There are 14 crystals of space group P3m1 that contain sulfur to choose from, and the aim is a band gap of 0.81 eV, within 0.08 eV. Each candidate's band gap is computed separately at the LDA level in Quantum ESPRESSO 7.5. The geometries used here are those obtained from an earlier relaxation with PBE.

For each candidate, the mean atomic mass is available beforehand, as shown below.

```
candidate,mean atomic mass (u)
Cd2SeS,84.0
ZnSn2S3,66.5
MgCdSeS,61.9
Zn2SeS,60.4
ZnPb2S3,96.0
ZnBeCdS3,47.2
Mg2ZnS3,35.0
CaZnCdS3,52.3
MgZnCdS3,49.7
NaNiCuS2,41.9
Hg2SeS,128.1
Cd2TeS,96.1
CdPbS2,95.9
Ba2SO,80.7
```

The choice is guided by earlier results for crystals of space group P3m1 that contain sulfur, in which the band gap is mostly smaller where the mean atomic mass is higher.

The first candidate is Cd2TeS, whose band gap comes out at 0.00 eV. As the result falls short of the target, the next candidate should have a lower mean atomic mass. ZnSn2S3, with 66.5 u, yields 0.96 eV. Being too high, the result points towards a higher mean atomic mass. The choice falls on Ba2SO (80.7 u), which gives 2.05 eV. The result for Ba2SO has moved away from the target, contrary to the rule of thumb, so the mean atomic mass is evidently not all that matters. The search continues nonetheless. The next candidate, ZnPb2S3, has a higher mean atomic mass, namely 96.0 u, since the last result was too high. Its value is 0.82 eV. This is the crystal that was sought, and the search ends after four runs.